Selecting from crystals that contain gallium by Debye temperature

The question is which of 9 crystals that contain gallium has a Debye temperature of 423 K, within 4 K. The Debye temperature is calculated with MACE-MPA-0 in MACE 0.3.16, one candidate at a time.

The table gives the known mean atomic mass of each candidate.

| candidate | mean atomic mass (u) |
|---|---|
| ScTaGa2 (Pmmm) | 91 |
| GaInN2 (R-3m) | 53 |
| AlGaSbP (P3m1) | 62 |
| Al3Ga3As2P4 (Cm) | 47 |
| Ga3In2P5 (R3m) | 59 |
| AlGa3Au2 (Pn-3m) | 105 |
| AlGaBi2O6 (R3) | 61 |
| Sc2GaInO6 (P-3m1) | 37 |
| Sc3GaIn2N6 (R3) | 43 |

For crystals that contain gallium, earlier results show that a higher mean atomic mass mostly goes with a lower Debye temperature, and this guides the choice.

The search starts with AlGaBi2O6, which gives 350 K. The result is too low, which points to a lower mean atomic mass. The next candidate is therefore Sc3GaIn2N6, with a mean atomic mass of 43 u, and it gives 421 K. With this value inside the tolerance, the search is complete after two runs.